# Tuning the shortest interatomic distance of LiNbO3 (R3c) by uniaxial strain along x

This search aimed to find the uniaxial strain along x that brings the shortest interatomic distance of LiNbO3 (R3c) to 1.867 Å, within 0.001 Å. All runs used PBEsol in the unnamed code. Calculations could be set up at -3, -2.25, -1.5, -0.75 and 0 % and at no other settings.

At -0.75 %, the first calculation gave 1.878 Å. Because stretching a crystal usually moves its atoms apart and the last result was too high, the next setting followed directly: -1.5 %. Its run gave 1.874 Å.

Following a straight line through the last two points, the target should be reached near -2.81 %. We used -3 %, the nearest available setting, and obtained 1.867 Å. It lay within the tolerance, and the search stopped there.